Goal: a band gap of 4.87 eV for KBr (zinc blende), within 0.01 eV, by tuning the volume per atom. Calculations: r2SCAN in the unnamed code. The settings open to me are 47.164, 48.669, 50.174, 51.679 and 53.184 Å³, and nothing else.

At 50.174 Å³ the result is 4.84 eV. Below target. One run is not enough to choose a direction, so next is 53.184 Å³, giving 4.76 eV. Drawing a straight line through the last two points puts the target near 49.0 Å³. At 48.669 Å³, the nearest available, the result is 4.89 eV. Neither 48.669 Å³ nor 50.174 Å³ gets within tolerance of the target, although 4.87 eV lies between their results and they are adjacent settings. I note 48.669 Å³ as the closest, with 4.89 eV. A straight line through both results crosses 4.87 eV at about 49.3 Å³.